**Candidates with a given minimum direct gap from crystals that contain oxygen**

The target is a minimum direct gap of 2.045 eV, with a tolerance of 0.200 eV, among 12 crystals that contain oxygen. Each candidate is calculated in turn with DSH in VASP. For the crystal structures, a prior relaxation with r2SCAN was used. Below, each candidate is shown with its mean atomic mass, which is available in advance.

| candidate | structure | mean atomic mass (u) |
|---|---|---|
| BaZrAl2O6 | P4/mmm | 37.9 |
| MgSO4 | Cmcm | 20.1 |
| La2O3 | R-3c | 65.2 |
| Ca4Bi2O | I4/mmm | 84.9 |
| Li2O | antifluorite | 10.0 |
| BaO | rock salt | 76.7 |
| SnO2 | P1 | 50.2 |
| Ba2TiSnO6 | Fm-3m | 53.7 |
| HfSiO4 | I4_1/amd | 45.1 |
| CaSO4 | Cmcm | 22.7 |
| Ba2HfTiO6 | Fm-3m | 59.7 |
| Ba2LaSbO6 | Fm-3m | 63.1 |

Within crystals that contain oxygen, earlier results point to a smaller minimum direct gap for those with a higher mean atomic mass, in most cases. This serves as a guide in the search.

Starting with Ba2TiSnO6, the calculation gives 5.511 eV. Since the value is above the target, a candidate with a higher mean atomic mass is chosen: Ca4Bi2O, at 84.9 u. Its result is 2.039 eV. This crystal is the one that was looked for, found after two runs.